### Finding the pressure that gives Mg2ZnCdO4 (R-3m) a chosen band gap

For Mg2ZnCdO4 (R-3m), what pressure gives a band gap of 2.120 eV within 0.020 eV? Calculations with PBEsol+D3(BJ), done in Quantum ESPRESSO, will tell us. The structures themselves come from an earlier relaxation with r2SCAN, not from the method used for the properties. Only a fixed set of settings is available for the runs, namely 0, 5, 10 and 15 GPa.

We begin at 0 GPa and obtain 1.776 eV. We started at the edge of the range of settings. That result was too low, which left only the settings on one side as candidates. Of these, 5 GPa came next, with a result of 1.903 eV. A straight line through the last two runs reaches the target at about 13.5 GPa. The nearest available setting is 15 GPa, which gives 2.123 eV. This result meets the target within the tolerance, so we stopped the search at this point.